Here 15 crystals that contain iron are searched for a maximum atomic spin moment of 4.35 μB, within 0.10 μB, with one candidate at a time calculated by PBE in CP2K.

The mean nearest-neighbour distance of each candidate is known from earlier calculations and is listed below.

```
candidate  structure  mean nearest-neighbour distance (Å)
FeNiB           Fmmm                                 2.14
FeBO3           R-3c                                 1.53
FeCu2SnS4      I-42m                                 2.33
FePO4           Cmcm                                 1.62
GaFeNiPt       F-43m                                 2.60
Fe3PdN         Pm-3m                                 2.09
TiFeO3           R32                                 1.99
FeNi2           Cmmm                                 2.51
AlFe2W       Heusler                                 2.53
FeSi2       fluorite                                 2.33
ScFeBi2O6         R3                                 2.08
ScFeO3           R32                                 2.03
Ti2FeMo         P2/m                                 2.58
GaFe3N         Pm-3m                                 2.06
FeRu2Sn      Heusler                                 2.71
```

The choice is guided by earlier results for crystals that contain iron: in these, a larger mean nearest-neighbour distance mostly comes with a smaller maximum atomic spin moment.

First comes FeNi2, with a maximum atomic spin moment of 2.96 μB. Next, because the value is too low, comes Fe3PdN, whose mean nearest-neighbour distance of 2.09 Å is smaller. Its result is 2.67 μB. For Fe3PdN, the result moved away from the target, against the rule of thumb, so the mean nearest-neighbour distance is evidently not all that counts. The search goes on. Since the result is too low, the next candidate has a smaller mean nearest-neighbour distance. This is FePO4, at 1.62 Å, and it gives 4.21 μB. By a linear estimate from the last two results, the target corresponds to a mean nearest-neighbour distance of about 1.58 Å. The closest remaining candidate, FeBO3 at 1.53 Å, gives 4.28 μB. Since this is within the tolerance of the target value, this crystal is the one that was looked for, found after four runs.